We searched among 10 crystals of space group Cm for one with a mean nearest-neighbour distance of 2.6797 Å, within 0.0200 Å, calculating the mean nearest-neighbour distance of one candidate at a time with PBE+D3(BJ) in VASP. We already had the mean atomic mass for all candidates, as shown in the table.

```
candidate     mean atomic mass (u)
VSn2Se4S2                    74.26
W2MoS6                       72.89
SiGeN2O                      28.95
Y2C2IBr                      68.11
PtSn2SeS5                    74.64
ScCuI3Br                     94.85
BiSb3Se2S4                   86.04
ZrHf3Te4SeS3                109.35
Hf5Te2Se2S6                  99.86
TaNbPdSe6                    94.90
```

The choice was guided by earlier results for crystals of space group Cm: among them, a higher mean atomic mass mostly came with a larger mean nearest-neighbour distance.

1. The search started with W2MoS6. Its mean nearest-neighbour distance was 2.4026 Å.
2. Since the value was below the target, the search moved to a higher mean atomic mass with ScCuI3Br, at 94.85 u, which gave 2.6862 Å.

This crystal met the target within the tolerance, and the search ended after two runs.